TiCo6Mo (P-6m2): control of the density of states near the Fermi level by variation of the pressure

Calculations with PBEsol, performed in VASP 6.6.1, are used to find the pressure that brings the density of states near the Fermi level of TiCo6Mo (P-6m2) to 0.856 states/eV per atom within 0.004 states/eV per atom. The settings accessible to the calculations are restricted to 0, 4, 8 and 16 GPa.

A first run at 0 GPa gives 0.934 states/eV per atom. With the first run placed at the extreme setting and its value too high, all remaining candidates lay on one side. Of these, 8 GPa was calculated next and yielded 0.890 states/eV per atom. Assuming a linear dependence between the last two points, the target would be reached at about 14.2 GPa. At 16 GPa, the nearest setting available, 0.854 states/eV per atom is obtained. This is within the tolerance of the target, 0.856 states/eV per atom, and the search was ended after three runs.

In the following table, every run described above is reported in the order of execution.

| pressure (GPa) | DOS within 0.2 eV of the Fermi level (states/eV per atom) |
|---|---|
| 0 | 0.934 |
| 8 | 0.890 |
| 16 | 0.854 |